Using VASP and PBE, we search for the biaxial strain in the (001) plane at which MgZnO2 (Cmmm) reaches a mean nearest-neighbour distance of 1.967 Å within 0.001 Å. Calculations are available only at the following settings: -1.6, -0.8, 0, +0.8 and +1.6 %.

At +0.8 %, the first result is 1.974 Å. Physics tells us that stretching a crystal usually moves its atoms apart. With the current value too high, the search moves to -0.8 %, which gives 1.967 Å. This is within the tolerance, so the search ends.